Our task is to find the pressure at which Na4SiGeO6 (Cm) has a volume per atom of 13.88 Å³, within 0.08 Å³. Calculations with PBE, run in the unnamed code, will answer it. Only the settings 0, 3, 6 and 9 GPa are open to calculation, and no values in between can be tried.

The first run, at 3 GPa, gives 13.22 Å³.

So far the value is too low. Physics gives a clear hint here: pressure lowers the volume per atom. Following that hint, we move to 0 GPa and obtain 13.86 Å³. This result lies within the tolerance, which completes the search.